Calculations with LDA, performed in VASP 6.6.1 for one candidate at a time, are used to find which of 13 crystals that contain zirconium has a refractive index of 2.29 to within 0.01.

The band gap of each candidate is known from earlier calculations and is listed below.

```
candidate,structure,band gap (eV)
Sr2ZrPdO6,Fm-3m,1.5
BaZrO3,cubic perovskite,3.1
Ba4Zr3HfO12,Im-3m,3.2
ZrHfO4,Cmmm,3.6
BaSrZrTiO6,Pmm2,2.4
BaSrZrPdO6,F-43m,1.4
ZrO2,rutile,3.6
ZrO2,fluorite,3.3
ZrGeO4,Cmmm,1.4
SrCaZr2O6,Imm2,3.7
Ba2ZrTiO6,P4mm,1.8
Zr2GeSnO8,Immm,1.8
Zr3HfO8,C222,4.0
```

Among crystals that contain zirconium, a larger band gap has in earlier results mostly gone with a lower refractive index, and the selection is guided accordingly. The first candidate is ZrHfO4, with a calculated refractive index of 2.23. The value is below the target. A smaller band gap is therefore sought, and Ba4Zr3HfO12 (3.2 eV) is calculated next, giving 2.21. The result for Ba4Zr3HfO12 moved away from the target, contrary to the rule of thumb. The band gap is evidently not the only factor, and the search continues. Since the result is too low, the search moves to a smaller band gap. The candidate BaSrZrTiO6, whose band gap is 2.4 eV, gives 2.29. This crystal therefore meets the target of 2.29, and the search concludes after three runs.